This search concerns TiMo3CN3 (P3m1). We want its mean nearest-neighbour distance to come to 2.1421 Å, within 0.0010 Å, by choosing the biaxial strain in the (11-20) plane. Each setting is calculated with SevenNet-0 in SevenNet. Settings in between cannot be run. The allowed settings are -2.25, -1.5, -0.75 and 0 %.

At 0 %, the first run gives 2.1701 Å. The last result was too high. The next step follows from the fact that stretching a crystal usually moves its atoms apart. We therefore try -0.75 %. The run gives 2.1600 Å. A linear estimate from the last two runs points to about -2.08 %. We take the nearest setting, -2.25 %. The result is 2.1420 Å. The value lies within the tolerance. We stop after three runs.